Here is how I searched 14 crystals that contain aluminium for a band gap of 2.04 eV, within 0.08 eV. The runs used PBE0 in PySCF, one candidate at a time. All crystal structures come from an earlier relaxation with PBEsol. The table lists the mean atomic mass of each candidate. These values were known beforehand.

```
candidate	structure	mean atomic mass (u)
Al3SbAs2	P3m1	58.8
AlInSbAs	R3m	84.6
Al2AsP	R3m	40.0
AlIn3Sb4	Pmm2	107.3
ScAlBN3	P3m1	20.8
Al3SbP2	P3m1	44.1
LiAlS2	P3m1	24.5
GaAlAs2	P3m1	61.6
Al4Sb3As	P-43m	68.5
KAlTe2	I4/mcm	80.3
AlIn2Sb2As	P3m1	95.8
AlInAsP	R3m	61.9
AlN	wurtzite	20.5
AlInAsP	Pmm2	61.9
```

I chose by mean atomic mass. In earlier results for crystals that contain aluminium, crystals with a higher mean atomic mass mostly have a smaller band gap.

AlIn3Sb4 came first, with a result of 1.46 eV.

That is too low, so I picked a crystal with a lower mean atomic mass: AlIn2Sb2As, at 95.8 u. It gave 0.00 eV.

AlIn2Sb2As went the wrong way, despite the rule of thumb. Mean atomic mass clearly isn't the whole story. The search continued. We need a higher value, so we choose Al3SbAs2 with its lower mean atomic mass of 58.8 u. It gives 2.09 eV.

That matches 2.04 eV within the tolerance. This is the one. It took three runs.